### The density of states near the Fermi level of Ti2Te3S (single layer) and the biaxial strain in its plane needed to reach a given value

We now ask at which biaxial strain in its plane the density of states near the Fermi level of Ti2Te3S (single layer) reaches 0.53 states/eV per atom, to within 0.01 states/eV per atom, and we answer this with calculations using r2SCAN in GPAW 26.7.0. All crystal structures had first been relaxed with PBEsol, and the calculations were then carried out on those structures. The calculations, however, can be carried out only at -3, -1.5, 0 and +1.5 %, so any answer has to come from among these settings.

We begin at 0 %, where the calculation yields 0.48 states/eV per atom.

We are below the target and need a second point to see which way to go. At +1.5 % the calculation gives 0.38 states/eV per atom.

Having gone the wrong way with the last step, we now run at -3 %, on the other side, and obtain 0.58 states/eV per atom.

The straight line through the two most recent runs crosses the target at about -1.9 %. Taking the closest available setting, -1.5 %, we find 0.53 states/eV per atom.

Since this is within the tolerance of the target, the search ends at this point.